Question: which of 15 crystals of space group Imm2 has a Debye temperature of 255.3 K, within 20.0 K? The Debye temperature is calculated with SevenNet-l3i5 in SevenNet 0.13.0, one candidate at a time.

The mean nearest-neighbour distance of each candidate is known from earlier calculations and listed below.

```
candidate   mean nearest-neighbour distance (Å)
Zn5TeSe2S2                                 2.43
ZrHfTiN3                                   2.21
Ca3Al2GaSb                                 2.87
TiTaVC3                                    2.13
ZnCdHgSe3                                  2.60
In8Sb6AsP                                  2.75
SiGeSnPbO8                                 1.88
Al5Sb2As2P                                 2.50
Mg2Hg3S5                                   2.51
SiGe9                                      2.46
Ti3MoN2                                    2.06
Hf2SiSnO8                                  1.92
ZrHfVN3                                    2.16
SrCaZr2O6                                  2.18
NbIr2RuO8                                  2.00
```

The choice uses a trend from earlier results for crystals of space group Imm2: where the mean nearest-neighbour distance is larger, the Debye temperature is mostly lower.

The first candidate is SiGeSnPbO8. Its Debye temperature comes out as 533.3 K. The result is above the target. A larger mean nearest-neighbour distance is needed, so Zn5TeSe2S2 (2.43 Å) comes next and gives 252.8 K. With this result the target 255.3 K is met, and this crystal is the answer.